# Biaxial strain in the (0001) plane as a control parameter for the mean nearest-neighbour distance of TaNbN2 (P-6m2)

Calculations with PBEsol in VASP 6.6.1 are used to locate the biaxial strain in the (0001) plane at which TaNbN2 (P-6m2) has a mean nearest-neighbour distance of 2.1999 Å, within 0.0020 Å. Calculations are available only at -3.6, -2.4, -1.2 and 0 %.

A first calculation at 0 % yields 2.2149 Å. So far the value is too high. It is known that stretching a crystal usually moves its atoms apart. The next run accordingly used −1.2 % and obtained 2.2040 Å. The result approached the target but did not reach it. A further step to −2.4 % gives 2.1935 Å. The neighbouring settings −2.4 % and −1.2 % give results on either side of 2.1999 Å, both outside the tolerance. No setting in the search satisfies it. The best available is −1.2 %, with 2.2040 Å, while a linear estimate puts the target at about −1.7 %.